Solving for the biaxial strain in the (0001) plane at which GaIn3Se3S (P3m1) reaches a target band gap

We seek the biaxial strain in the (0001) plane at which GaIn3Se3S (P3m1) has a band gap of 0.494 eV, within 0.030 eV. The calculations use r2SCAN+D3(BJ) in GPAW 26.7.0. The geometry of each crystal was first relaxed with PBE+D3(BJ). The available settings are -1.6, -0.8, 0, +0.8 and +1.6 %. No others can be used.

We start at 0 %. The result is 0.798 eV. Too high. A single run cannot show the direction. The next run is at +0.8 %. It yields 0.646 eV. A straight line through the last two runs reaches the target at about +1.60 %. The nearest available setting is +1.6 %. It gives 0.489 eV. This matches the target of 0.494 eV within the tolerance. The search ends after three runs.